I wanted to find the biaxial strain in the (001) plane at which TiO2 (C2/m) has a minimum direct gap of 3.00 eV, give or take 0.01 eV, and used PBE in VASP to get there. Runs are only possible at -1.6, -0.8, 0, +0.8 and +1.6 %, so I'll stick to those.

At 0 % the first calculation gives 2.91 eV. This is below the target, but one run isn't enough to know where to go, so the second run was at +0.8 %, giving 2.85 eV.

The change moved away from the target, so the next run was at -1.6 %, in the other direction, which gives 3.04 eV. The straight line through the last two results hits the target around -1.09 %. The closest setting is -0.8 %, and that gives 2.97 eV. So the search ends without a match. The neighbours -1.6 % and -0.8 % straddle 3.00 eV, and neither is close enough. I would report -0.8 %, which gave 2.97 eV, and note that a linear estimate places the target near -1.14 %.